For Ge2N2O (Cmc2_1), the refractive index depends on the share of Ge replaced by Ti. Runs with r2SCAN in the unnamed plane-wave code find the share of Ge replaced by Ti that gives 2.141, within 0.020. Only the settings 0, 25, 50, 75 and 100 % can be computed.

At 100 %, the first run gives 2.349.

Run 1 was at an end of the available range. The value was too high. The search continues on the one remaining side. Setting 50 % gives 2.141.

The target 2.141 is met within the tolerance. The search ends here.